Which of 13 crystals that contain zirconium has a maximum zone-centre phonon frequency without LO shift of 208 cm⁻¹, within 20 cm⁻¹? Runs with PET-OMat-S in UPET 0.3.1 test one candidate at a time.

The volume per atom of every candidate is known from earlier calculations:

```
candidate   structure  volume per atom (Å³)
ZrHfMo4N6        C2/m                10.937
Zr2CN          P4/mmm                12.582
ZrHf3N4          Cmmm                11.773
Zr4Co4Sb3P      P-43m                18.037
Zr2AlInN4        Cmmm                11.807
ZrSi6C7         I-4m2                11.274
ZrHfN2         P4/mmm                11.888
ZrNb2CN2         Imm2                11.610
SrZrPt4         F-43m                18.891
ZrHfRuN3         P3m1                11.074
ZrWSi2          P-6m2                17.503
ZrAgGe2        P4/nmm                18.385
ZrHfGa6          I4mm                17.436
```

The choice uses a trend seen before in crystals that contain zirconium. Crystals of this kind with a larger volume per atom mostly have a lower maximum zone-centre phonon frequency without LO shift. ZrWSi2 is calculated first. The maximum zone-centre phonon frequency without LO shift is 445 cm⁻¹. Above the target. Next candidate: SrZrPt4, with a larger volume per atom of 18.891 Å³. Result: 222 cm⁻¹. This is the crystal we were looking for. No further candidate is needed.